The task: find the biaxial strain in the (001) plane at which TiH (P4_2/mmc) has a density of 4.315 g/cm³, within 0.010 g/cm³. We use WC in SIESTA 5.4.2 for each run. Pick from -2.4, -1.2, 0, +1.2 and +2.4 %. Those are the only settings we can run.

The first try is at 0 %, and it gives 4.193 g/cm³. With the value too low, we look to what we know: stretching a crystal usually lowers its density. This points to −1.2 %, which gives 4.251 g/cm³. From the last two runs, a linear estimate puts the target at about −2.5 %. We take −2.4 %, the closest available. It gives 4.309 g/cm³. That is within the tolerance, so the search stops here.